Calculations with HSE06 in VASP, performed for one candidate at a time, were used to find which of 10 films with (111) faces has an electron affinity of 5.01 eV, within 0.20 eV. For the geometries, we relied on an earlier relaxation with PBEsol.

As a starting point, the following table gives the band gap of each candidate from earlier calculations.

| candidate | crystal structure | film | band gap (eV) |
|---|---|---|---|
| Cs2TiCl6(111) | Fm-3m | 5.9 Å | 3.77 |
| Si3Br(111) | – | 9 Å, H-capped, Br at the surface | 1.57 |
| Si3F(111) | – | 9 Å, H-capped, F at the surface | 1.58 |
| Ge4Br(111) | – | 13 Å, H-capped, Br at the surface | 0.91 |
| Ge3F(111) | – | 10 Å, H-capped, F at the surface | 0.93 |
| CaF2(111) | fluorite | 12.5 Å | 8.58 |
| Si3Cl(111) | – | 9 Å, H-capped, Cl at the surface | 1.62 |
| Ag2O(111) | Pn-3m | 5.4 Å | 1.66 |
| C(111) | diamond | 10.3 Å, H-capped | 3.38 |
| SrF2(111) | – | 10 Å, F at the surface | 8.25 |

Guided by earlier results for films with (111) faces, candidates were chosen on the basis that a larger band gap mostly goes with a smaller electron affinity among them.

With CaF2(111) as the first candidate, the electron affinity is 1.08 eV. With the value below the target, we turned to C(111), whose band gap is smaller at 3.38 eV, giving 0.83 eV. Contrary to expectation, C(111) brought the result further away. Other factors besides the band gap play a role, and the search goes on. Next, Ge4Br(111) was chosen for its smaller band gap of 0.91 eV, since the previous value was too low. It yields 4.93 eV. Since its value matches the target of 5.01 eV within the tolerance, this crystal is the one that was looked for.